## Searching crystals of space group P3m1 that contain phosphorus for a wanted lattice parameter a

The task was to find a crystal with a lattice parameter a of 3.83 Å, within 0.03 Å, among 8 crystals of space group P3m1 that contain phosphorus. Calculations used AM05 in Quantum ESPRESSO, one crystal after another. The table below lists the known mean atomic mass of each candidate.

| candidate | mean atomic mass (u) |
|---|---|
| In2AsP | 83.88 |
| Al2PN | 24.74 |
| Al2InP3 | 43.62 |
| GaInBP3 | 48.05 |
| InBPN | 42.65 |
| Ga2PN | 46.11 |
| In3As2P | 87.55 |
| Ca2PI | 59.51 |

Earlier results for crystals of space group P3m1 that contain phosphorus showed a pattern. Those with a higher mean atomic mass mostly had a larger lattice parameter a. This guided the choice.

The first candidate was Ga2PN. Its lattice parameter a came out as 3.51 Å. That was too low. So a crystal with a higher mean atomic mass came next: Ca2PI, with 59.51 u. It gave 4.32 Å. From the last two results, a straight line pointed to a mean atomic mass near 51.40 u. We took GaInBP3, whose mean atomic mass was 48.05 u. It gave 3.73 Å. The search ended without a match. The results so far and the search rule put the wanted mean atomic mass between 48.05 u and 59.51 u. No untried candidate lay in that range. The closest result was that of GaInBP3, at 3.73 Å.